### Matching a target electron affinity within a set of films with (110) faces

Which of 8 films with (110) faces has an electron affinity of 0.759 eV, within 0.100 eV? Candidates are calculated one after another with HSE06@PBE, run in GPAW. A separate PBEsol relaxation preceded these calculations.

The candidates and their band gap, taken from earlier calculations:

```
candidate,crystal structure,film,band gap (eV)
LiCl(110),rock salt,5.4 Å,5.86
AlAs(110),zinc blende,14.1 Å,1.46
Al2O3(110),C2/m,11.3 Å,4.46
GaAs(110),zinc blende,10.1 Å,1.31
KF(110),rock salt,7.5 Å,6.66
Zn3Se2S(110),–,"12 Å, S at the surface",2.71
Na4H3F(110),P4/mmm,9.5 Å,4.26
CdSe(110),–,"9 Å, Se at the surface",2.15
```

The choice was guided by earlier results for films with (110) faces: where the band gap is larger, the electron affinity is mostly smaller.

The search starts with CdSe(110), for which an electron affinity of 4.099 eV is obtained. The result is too high, so a crystal with a larger band gap is taken next: LiCl(110), with 5.86 eV. It gives 1.473 eV. To bring the result down, KF(110) is calculated next, with a larger band gap of 6.66 eV. It gives 0.768 eV. With this, a crystal matching the target of 0.759 eV is identified. The search ends here.